The task is to find, among 8 crystals of space group P-3m1, a crystal whose Young's modulus is 84 GPa to within 2 GPa. The Young's modulus is computed with PBEsol in the unnamed plane-wave code, one crystal after another. From earlier calculations we have the following values of volume per atom for the candidates.

| candidate | volume per atom (Å³) |
|---|---|
| Sr2MgS3 | 23.309 |
| CuAgSn2 | 20.325 |
| AlCo2Ge2 | 13.207 |
| Cs5RbCl6 | 39.974 |
| CuAuGe2 | 16.984 |
| MgCdS2 | 18.768 |
| Cs5RbF6 | 25.645 |
| Ca2PbF6 | 14.561 |

Previous results for crystals of space group P-3m1 indicate that the Young's modulus is mostly lower when the volume per atom is larger. That helps us choose among the candidates. The first candidate is MgCdS2, and its Young's modulus comes out as 76 GPa. As the value falls short of the target, the next candidate is chosen with a smaller volume per atom. This is CuAuGe2 (16.984 Å³), which yields 81 GPa. From the last two results, a linear estimate gives a volume per atom of about 15.914 Å³. Among the crystals not yet calculated, Ca2PbF6 is closest with 14.561 Å³. Its result is 83 GPa. We have found the crystal we were looking for, after three runs.